The task is to find the biaxial strain in the (0001) plane at which LiTi3Se6 (P-3m1) has a mean nearest-neighbour distance of 2.5447 Å, within 0.0010 Å. The runs use PBE+D3(BJ) in VASP. The setting must be one of -1.2, 0, +1.2 and +2.4 %, as no other runs are possible.

To begin, 0 % is tried, giving 2.5538 Å. The value so far is too high. Since stretching a crystal usually moves its atoms apart, the next setting is -1.2 %, which gives 2.5444 Å.

That result is close enough to the target of 2.5447 Å, and the search stops after two runs. Exactly 2.5447 Å would lie near -1.16 %, interpolated between the runs.